The task is to determine the biaxial strain in the (001) plane at which the mean nearest-neighbour distance of MgZnO2 (Cm) reaches 1.956 Å, within 0.001 Å. This is addressed by calculations with r2SCAN in VASP. Only the following settings can be evaluated: -1.6, -0.8, 0, +0.8 and +1.6 %.

The first run, at +0.8 %, gives 1.971 Å.

At this stage the result is too high. It is known that stretching a crystal usually moves its atoms apart. The search therefore moves to 0 %, where the value is 1.966 Å.

A straight line through the last two runs reaches the target at about -1.60 %. The nearest available setting is -1.6 %, which gives 1.956 Å.

The result agrees with the target of 1.956 Å within the tolerance, so no further runs are needed.

All runs discussed in the preceding text are summarized in the table below, in order of execution.

```
strain (%)  mean nearest-neighbour distance (Å)
0.8                                       1.971
0                                         1.966
-1.6                                      1.956
```